Using UPET 0.3.1 with PET-MAD-S 1.6, runs at several settings were made to find the strain along [100] under uniaxial stress at which the mean nearest-neighbour distance of YSc2InN4 (I4/mmm) is 2.2853 Å, within 0.0008 Å. Only the settings 0, +0.75, +1.5 and +2.25 % were available for the runs.

I started with a run at 0 %, which gives 2.3009 Å. Run one used an end setting and came out too high. That leaves settings on one side only. Next is +1.5 %, which gives 2.2901 Å. A straight line through the last two runs reaches the target at about +2.17 %, so the next run was made at the nearest available setting, +2.25 %, which gives 2.2851 Å. This meets the target of 2.2853 Å within the tolerance, which brought the search to an end.

Every run described in this section appears in the table below, ordered from first to last.

| strain (%) | mean nearest-neighbour distance (Å) |
|---|---|
| 0 | 2.3009 |
| 1.5 | 2.2901 |
| 2.25 | 2.2851 |